Which of 15 crystals that contain barium has a bulk modulus of 38.9 GPa, within 5.0 GPa? To find out, I calculated the bulk modulus of the candidates one at a time with MACE-MPA-0 in MACE. The following table gives the formation energy of the candidates, taken from earlier calculations.

| candidate | structure | formation energy (eV/atom) |
|---|---|---|
| BaSrTiRuO6 | F-43m | -2.590 |
| Ba2AlSbO6 | P4/mmm | -2.518 |
| BaTiO3 | R3m | -3.232 |
| Ba4ZrHf2TiO12 | P4/mmm | -3.410 |
| Ba2ScNbSe6 | Fm-3m | -1.412 |
| BaGaBO4 | Pnma | -2.555 |
| Ba3ZnP2Se | P4/mmm | -1.201 |
| Ba3SrBiSb | Pmmm | -0.817 |
| BaMgC2O6 | R-3m | -2.329 |
| BaSrRuO4 | I4mm | -2.169 |
| Ba2ZrNbO6 | P4/mmm | -3.131 |
| BaTiSO2 | P4/mmm | -2.487 |
| BaMnPbSb | Imm2 | -0.276 |
| BaSiO3 | Amm2 | -2.811 |
| BaSrI2O | Ima2 | -2.320 |

Earlier results for crystals that contain barium show that those with a higher formation energy mostly have a lower bulk modulus. I used this to guide the choice of candidates.

Starting with BaMgC2O6, I obtained a bulk modulus of 68.2 GPa. To bring the value down, the next crystal needed a higher formation energy. I took BaSrRuO4, with -2.169 eV/atom, and the result was 103.2 GPa. The result for BaSrRuO4 moved away from the target, against the rule of thumb, so the formation energy is evidently not all that counts. I continued the search nonetheless. As the value was too high, I moved to Ba3SrBiSb, whose formation energy of -0.817 eV/atom is higher. It gave 21.8 GPa. On a straight line through the two latest results, the target corresponds to a formation energy of about -1.101 eV/atom. Among the remaining crystals, Ba3ZnP2Se is closest at -1.201 eV/atom. It gave 38.7 GPa. This is the crystal I was looking for, so the search ends here.